## Crystals of space group Pmma: picking a crystal with the desired Young's modulus

The question is which of these 8 crystals of space group Pmma has a Young's modulus of 229.27 GPa, within 3.00 GPa. The Young's modulus is calculated with PET-MAD-S 1.6 in UPET 0.3.1, one candidate at a time.

Earlier calculations already provide the mean nearest-neighbour distance of all candidates:

<table>
<tr><th>candidate</th><th>mean nearest-neighbour distance (Å)</th></tr>
<tr><td>SrCd4Ir</td><td>2.81</td></tr>
<tr><td>NbWCO</td><td>2.12</td></tr>
<tr><td>HfTiGe2</td><td>2.68</td></tr>
<tr><td>Cu3AuSn4</td><td>2.65</td></tr>
<tr><td>TaNbPd2</td><td>2.71</td></tr>
<tr><td>Na2Mg2SbAs</td><td>2.84</td></tr>
<tr><td>SiGe</td><td>2.38</td></tr>
<tr><td>GeSn</td><td>2.60</td></tr>
</table>

Among crystals of space group Pmma, a larger mean nearest-neighbour distance has mostly gone with a lower Young's modulus in earlier results, so the next candidate is chosen accordingly.

1. The search begins with HfTiGe2, which gives 99.49 GPa.
2. Too low. The next candidate is NbWCO, whose mean nearest-neighbour distance is smaller at 2.12 Å, and it gives 227.97 GPa.

With this result inside the tolerance, the search is complete after two runs.